We want the biaxial strain in the (001) plane at which HgGeSe2 (Pmn2_1) has a strain normal to the plane of -0.554 %, give or take 0.100 %, and find it with PBEsol in Quantum ESPRESSO 7.5. The runs are restricted to -2.4, -1.2, +1.2 and +2.4 %. No other settings can be used.

We start at +2.4 %, which gives -0.917 %.

The current value is too low. It is known that a crystal that is stretched in a plane usually gets thinner across it, so -1.2 % is the sensible next step. The run at -1.2 % gives 0.575 %.

On a straight line through the two most recent points, the target would be met at about +1.5 %. The closest available setting, +1.2 %, gives -0.487 %.

That is close enough to the target of -0.554 %, and the search stops after three runs.